Suppose we want the Fermi velocity of PtSe2 (CdI2 type) to be 3.93 ×10⁵ m/s, within 0.01 ×10⁵ m/s. At which shear strain between [1-100] and [11-20] does this happen? We find out through calculations with LDA, run in Quantum ESPRESSO. The structures used here were not relaxed with the same method but had been relaxed beforehand with r2SCAN+D3(BJ). Only 0, +1.8, +3.6 and +5.4 % are available as settings for the runs, and any answer must be chosen from among them.

We begin with a first run at 0 %, which gives 3.77 ×10⁵ m/s. Since the first run sat at the edge of the available settings and its value was too low, all remaining candidates lie on one side. Of these, +1.8 % comes next, and it gives 3.79 ×10⁵ m/s. We moved the right way, but the target has not been reached yet. The next run, further on at +3.6 %, gives 3.85 ×10⁵ m/s. Using a straight line through the last two points, we estimate that the target lies at about +6.0 %. The run at +5.4 %, the nearest available setting, yields 3.94 ×10⁵ m/s. That result is close enough to the target, 3.93 ×10⁵ m/s, and the search ends after four runs.